Here are 13 films with (11-20) faces. We want one whose ionisation energy comes to 5.30 eV, within 0.09 eV. Candidates are calculated one after another with LDA in Quantum ESPRESSO.

The band gap of every candidate is known from previous calculations. Here they are.

```
candidate          crystal structure    film  band gap (eV)
Al2In3AsP4(11-20)                R3m   6.1 Å          0.534
In3AsP2(11-20)                  P3m1   8.3 Å          1.057
NaNbO3(11-20)                    R3c  10.8 Å          2.605
La2AlGaO6(11-20)                 R-3   8.1 Å          3.240
Ge3C(11-20)                      R3m   3.6 Å          0.485
Al5SbAs3P(11-20)                 R3m   8.1 Å          0.876
GaAl3As4(11-20)                  R3m   6.0 Å          0.200
ScGaN2(11-20)                   R-3m   7.7 Å          0.762
ZnHgTeSe(11-20)                  R3m   8.5 Å          1.062
ZnSiN2(11-20)                    R3m   6.1 Å          1.483
RbLaF4(11-20)                   R-3m   6.2 Å          5.722
NaYF4(11-20)                    R-3m   5.7 Å          5.940
ScZnAlO4(11-20)                  R3m   4.8 Å          2.931
```

Among films with (11-20) faces, a larger band gap usually goes with a higher ionisation energy. The search uses this as a guide.

The first candidate is Ge3C(11-20). Its ionisation energy comes out at 4.86 eV.

The result is too low. The next pick is ZnSiN2(11-20), with a larger band gap of 1.483 eV. It returns 5.90 eV.

By a linear estimate, the target sits at a band gap of about 0.907 eV. The best match left is Al5SbAs3P(11-20), whose band gap is 0.876 eV. The calculation gives 5.37 eV.

The result falls within the tolerance. This is the crystal the search set out to find.